### Tuning the mean nearest-neighbour distance of Mo2Se3S (P3m1) by biaxial strain in the (0001) plane

The aim is the biaxial strain in the (0001) plane at which Mo2Se3S (P3m1) has a mean nearest-neighbour distance of 2.4587 Å, within 0.0009 Å. Runs with LDA in GPAW are used to find it. Runs are available only at -1.5, -0.75, 0, +0.75 and +1.5 %.

The search starts at 0 %, which gives 2.4609 Å.

It is known that stretching a crystal usually moves its atoms apart. The value so far being too high, -0.75 % was chosen next and gave 2.4563 Å.

Settings -0.75 % and 0 % are next to each other and their results enclose the target of 2.4587 Å. Neither is close enough. The closer of the two is 0 %, at 2.4609 Å. On a straight line between them, the target lies near -0.36 %.